This problem asks for the strain along [110] under uniaxial stress that brings the density of PbTiO3 (P4mm) to 7.869 g/cm³, within 0.008 g/cm³. Each run is a PBEsol calculation in VASP. A run may be performed at each of the settings -1.6, -0.8, 0, +0.8 and +1.6 %, but at no other setting.

The search begins at 0 %, where the result is 7.997 g/cm³. The value is too high, and with only one run the direction is undetermined. The second run, at -0.8 %, gives 7.945 g/cm³. The straight line through the two most recent results meets the target at roughly -1.97 %. At -1.6 %, the nearest setting available, the result is 7.868 g/cm³. The target is thus met within the tolerance, and the search concludes after three runs.